The question here is at which pressure the lattice parameter c of TaInO2 (R-3m) reaches 20.809 Å, within 0.100 Å. Calculations with PBEsol in VASP 6.6.1 are used to answer it. Only the settings 0, 5, 10 and 15 GPa can be used for the calculations.

At 0 GPa, the first calculation gives 23.340 Å.

The value so far is too high. Since pressure usually shortens the lattice parameters, the next run moves to 10 GPa, which gives 21.193 Å.

The result moved toward the target but did not reach it. Continuing in the same direction, the run at 15 GPa gives 20.845 Å.

This is within the tolerance, so the search ends here after three runs.